# Tuning the maximum zone-centre phonon frequency without LO shift of SrTe (rock salt) by strain along [001] under uniaxial stress

The question addressed here is at which strain along [001] under uniaxial stress the maximum zone-centre phonon frequency without LO shift of SrTe (rock salt) equals 139 cm⁻¹ to within 1 cm⁻¹. Calculations with PBEsol in VASP are used to answer it. The available runs are restricted to the settings -3, -2, -1 and 0 %.

Starting at −3 %, the calculation returns 148 cm⁻¹. Because the initial run was made at the extreme setting and its value was too high, the search could continue in one direction only. At −1 % the value is 129 cm⁻¹.

Drawing a straight line through the two most recent results gives about −2.1 % for the target. The run at −2 %, the nearest available setting, gives 138 cm⁻¹. This lies within the tolerance, and the search is complete after three runs.